## Setting the longitudinal speed of sound of GaSb (zinc blende) by adjusting the share of Ga replaced by Al

The aim is to find the share of Ga replaced by Al giving GaSb (zinc blende) a longitudinal speed of sound of 4.16 km/s, accurate to 0.03 km/s. Each run is a PET-OMat-S calculation in UPET. The runs are restricted to 0, 25, 50, 75 and 100 %. No other settings can be used.

We start at 0 %, which gives 4.02 km/s.

The first setting tried sits at the edge of the range, and the result was too low. Only settings on one side are left to try. 50 % comes next and yields 4.32 km/s.

On a straight line through the two most recent points, the target would be met at about 23 %. The closest available setting, 25 %, gives 4.18 km/s.

That is within the tolerance, and the search is complete.